Which of the point defects in crystals that contain nitrogen meets a target change in volume per atom

Among 11 point defects in crystals that contain nitrogen, one with a change in volume per atom of 6.75 %, within 0.20 %, is sought. Each candidate gets a separate PET-OMAD-S+D3(BJ) calculation in UPET 0.3.1. Earlier calculations give the distance to the site's neighbours of each candidate:

```
candidate    crystal structure                                                              defect  mean distance to neighbours (Å)
ZnGaNO                  Pca2_1                                          Ge-doped, cell of 32 atoms                            1.854
AlGaPN                    P3m1  Sn-doped, +2% biaxial strain in the (0001) plane, cell of 36 atoms                            2.132
Al2GaN3                   P3m1                                           B-doped, cell of 48 atoms                            1.657
ScAlIn2N4                   Pm                                                             12.5% O                            2.128
AlIn5As2N4                  Cm                                          Zn-doped, cell of 36 atoms                            2.330
Ga4AsN3                  P-43m                                          Pb-doped, cell of 32 atoms                            2.402
YGa3N4                    P3m1                                          In-doped, cell of 32 atoms                            2.138
InN                   wurtzite                                                             12.5% S                            2.459
YN                   rock salt                                          Ti-doped, cell of 32 atoms                            2.264
Sc2Al2In3N7                R3m                                                             4.76% O                            2.260
InAlN2                    P3m1                                          Si-doped, cell of 36 atoms                            1.773
```

Within point defects in crystals that contain nitrogen, earlier results indicate that the change in volume per atom is mostly larger where the distance to the site's neighbours is larger. This guides which candidate comes next. Candidate one is Ti-doped YN, at -2.38 %. Since the result lies below the target, Pb-doped Ga4AsN3 comes next, with a larger distance to the site's neighbours of 2.402 Å. Its value is 2.75 %. This is too low, so the next candidate has a larger distance to the site's neighbours: InN with 12.5% S, at 2.459 Å. It gives 6.85 %. The search ends here. This crystal meets the target of 6.75 %.